Search for the strain along [1-100] under uniaxial stress that brings the mean nearest-neighbour distance of NbS (NiAs type) to 2.5203 Å, within 0.0009 Å, using r2SCAN calculations in GPAW. Calculations are limited to the settings -3, -1.5, 0, +1.5 and +3 %.

The first calculation, at 0 %, comes out at 2.5228 Å.

As the value is too high and stretching a crystal usually moves its atoms apart, the search moves to -1.5 %. This gives 2.5181 Å.

The target of 2.5203 Å lies between the results of the neighbouring settings -1.5 % and 0 %. Both fall outside tolerance, so the search stops here. -1.5 % is the nearer, at 2.5181 Å. A straight line between them meets the target at roughly -0.8 %.